**Searching among gold-doped crystals for a particular substitution energy**

Which of 11 gold-doped crystals has a substitution energy of 0.783 eV, within 0.090 eV? I calculated the substitution energy with SevenNet-0 in SevenNet, one candidate at a time. I started from earlier calculations, which provide the distance to the site's neighbours of every candidate, as listed below.

\begin{tabular}{lrrr}
\hline
candidate & crystal structure & defect & mean distance to neighbours (Å) \\
\hline
PdTe & NiAs type & Au-doped, cell of 32 atoms & 2.95 \\
Co4NiSi10 & C2/m & Au-doped, cell of 30 atoms & 2.58 \\
ErYCu2 & Heusler & Au-doped, cell of 32 atoms & 3.03 \\
Al & I4/mmm & Au-doped, cell of 36 atoms & 2.86 \\
MgIn3Pt2 & R3m & Au-doped, cell of 24 atoms & 2.86 \\
CaMg3H8 & Immm & Au-doped, cell of 24 atoms & 1.71 \\
CoIrSi4 & P4/mmm & Au-doped, cell of 24 atoms & 2.60 \\
MgCu2 & R-3m & Au-doped, −1.5\% biaxial strain in the (111) plane, cell of 24 atoms & 2.90 \\
Al3Rh & P4/mmm & Au-doped, cell of 32 atoms & 2.76 \\
PtSi & Pnma & Au-doped, cell of 32 atoms & 2.79 \\
Al2NiRu & Heusler & Au-doped, cell of 32 atoms & 2.66 \\
\hline
\end{tabular}

Among gold-doped crystals, earlier results suggest that a larger distance to the site's neighbours mostly goes with a lower substitution energy. That gave me a way to choose.

First up is Au-doped ErYCu2, with a substitution energy of -1.188 eV. Since the value is too low, I chose Au-doped Co4NiSi10, with a distance to the site's neighbours of 2.58 Å, which is smaller. The result is 1.878 eV. By a straight line through the last two points, the target should lie at a distance to the site's neighbours near 2.74 Å. I chose Au-doped Al3Rh (2.76 Å) and got 1.517 eV. The value is too high, so the next candidate has a larger distance to the site's neighbours: Au-doped PdTe, at 2.95 Å, giving 0.808 eV. This is the crystal I was looking for, and the search ends after four runs.